Calculations with LDA in GPAW 26.7.0 were run one candidate at a time to find which of 16 crystals that contain yttrium had a mean nearest-neighbour distance of 2.9485 Å, within 0.0300 Å.

The following table lists the mean atomic mass, already known for each candidate.

| candidate | structure | mean atomic mass (u) |
|---|---|---|
| YAu2 | I4/mmm | 160.9 |
| Y6GaPbB2 | P4/mmm | 83.2 |
| Lu3YNi4Sb4 | P-43m | 111.3 |
| LaYO3 | P3m1 | 55.2 |
| YTaN2 | P6_3/mmc | 74.5 |
| YAu | CsCl type | 142.9 |
| YNi2 | cubic Laves | 68.8 |
| YRh2Ge2 | I4/mmm | 88.0 |
| CsYS2 | R-3m | 71.5 |
| YPtSb | half-Heusler | 135.2 |
| YScAl2O6 | P4/mmm | 28.4 |
| YCdAg2 | Heusler | 104.3 |
| YPd3 | Cu3Au type | 102.0 |
| LaYSe3 | P3m1 | 92.9 |
| YSc3Pt4Sb4 | P-43m | 124.3 |
| YGaSe3 | P3m1 | 79.1 |

Earlier results for crystals that contain yttrium showed that those with a higher mean atomic mass mostly had a larger mean nearest-neighbour distance, and this guided the choice of candidates. The calculation for the first candidate, YPtSb, gave 2.8019 Å. That was too low, so a crystal with a higher mean atomic mass came next: YAu2, whose mean atomic mass was 160.9 u. It gave 2.9487 Å. This crystal met the requirement, and no further candidates were checked.